We look among 10 films with (10-10) faces that contain carbon for one with a density of states near the Fermi level of 0.645 states/eV per atom, within 0.010 states/eV per atom. The density of states near the Fermi level is calculated for one candidate at a time, with PBE in GPAW 26.7.0.

Known values of mean nearest-neighbour distance from earlier calculations:

```json
[
  {"candidate": "TiTa2C3(10-10)", "crystal structure": "P-3m1", "film": "8.2 Å", "mean nearest-neighbour distance (Å)": 2.068},
  {"candidate": "Mo4AsC3(10-10)", "crystal structure": "–", "film": "10 Å, As at the surface", "mean nearest-neighbour distance (Å)": 2.189},
  {"candidate": "SiC(10-10)", "crystal structure": "NiAs type", "film": "10.0 Å", "mean nearest-neighbour distance (Å)": 2.005},
  {"candidate": "RbC8(10-10)", "crystal structure": "P6/mmm", "film": "17.2 Å", "mean nearest-neighbour distance (Å)": 1.615},
  {"candidate": "Ta2VC3(10-10)", "crystal structure": "P-3m1", "film": "10.8 Å", "mean nearest-neighbour distance (Å)": 2.071},
  {"candidate": "Ti2Nb4C3(10-10)", "crystal structure": "–", "film": "8 Å, Ti at the surface", "mean nearest-neighbour distance (Å)": 2.134},
  {"candidate": "ZrHf2C3(10-10)", "crystal structure": "P-3m1", "film": "8.6 Å", "mean nearest-neighbour distance (Å)": 2.200},
  {"candidate": "TaSiC2(10-10)", "crystal structure": "P6_3mc", "film": "11.1 Å", "mean nearest-neighbour distance (Å)": 1.931},
  {"candidate": "NbC(10-10)", "crystal structure": "P6_3/mmc", "film": "9.6 Å", "mean nearest-neighbour distance (Å)": 2.111},
  {"candidate": "Ti3CN2(10-10)", "crystal structure": "P-3m1", "film": "7.9 Å", "mean nearest-neighbour distance (Å)": 1.989}
]
```

In earlier results for films with (10-10) faces that contain carbon, a higher density of states near the Fermi level mostly comes with a larger mean nearest-neighbour distance. Candidates are chosen with this in mind.

For SiC(10-10), the first candidate, the density of states near the Fermi level is 0.445 states/eV per atom.

Since this is too low, a crystal with a larger mean nearest-neighbour distance is taken next: ZrHf2C3(10-10), with a mean nearest-neighbour distance of 2.200 Å, which gives 0.643 states/eV per atom.

The tolerance is met. The search is complete after two runs.